# How we set the density of TiRh3 (Cu3Au type) by changing the share of Rh replaced by Zn

What we set out to find was the share of Rh replaced by Zn that brought the density of TiRh3 (Cu3Au type) to 7.198 g/cm³ within 0.200 g/cm³, using PBEsol calculations in VASP. Only the settings 0, 33.3, 50, 83.3 and 100 % are admissible for the calculations.

We opened with a run at 0 %. It returned 10.802 g/cm³. That first run, at the outermost setting, gave a value that was too high. Nothing lay past it, so we went the other way to 50 %, and the result was 9.017 g/cm³. Since the last step had not gone far enough, we went on past it to 100 %. That gave 7.066 g/cm³. This result was close enough to the target of 7.198 g/cm³, and the search ended after three runs.